Using r2SCAN in the unnamed code, we vary the share of Ac replaced by La for Ac (fcc) until its mean nearest-neighbour distance comes to 3.86 Å, within 0.02 Å. The set of possible settings is limited to 0, 25, 50, 87.5 and 100 %.

Our first run is at 25 %. It yields 3.95 Å. The value is above the target. Since one run gives no direction, we try 50 % next, which gives 3.86 Å. This is within the tolerance, so the search ends here.